From a set of 8 crystals of space group Fm-3m, a crystal with a mean nearest-neighbour distance of 2.218 Å, within 0.020 Å, is to be found. For this, PET-OMAD-S+D3(BJ) calculations in UPET 0.3.1 are carried out on one candidate after another. For all candidates, the mean atomic mass is available beforehand, as listed below.

```
candidate   mean atomic mass (u)
Ba2ZnMoO6                  53.20
Na2LuAgI6                 109.02
Ba2LaTaO6                  69.05
Ba2YTaO6                   64.05
Ba2CdWO6                   66.69
Ba2ScTaO6                  59.66
Cs2NaInCl6                 61.63
Ba2TiSnO6                  53.72
```

Earlier results show a trend for crystals of space group Fm-3m: those with a higher mean atomic mass mostly have a larger mean nearest-neighbour distance. Candidates are chosen with this in mind.

The search starts with Na2LuAgI6, for which the calculation gives 3.110 Å. Because the result lies above the target, the choice falls on a crystal with a lower mean atomic mass, namely Ba2CdWO6 (66.69 u). The calculated value is 2.149 Å. A linear estimate through the last two points indicates a mean atomic mass of about 69.73 u for the target. The remaining candidate nearest to this is Ba2LaTaO6, at 69.05 u, which gives 2.226 Å. The result matches the target of 2.218 Å within the tolerance, so this crystal is the one sought, found after three runs.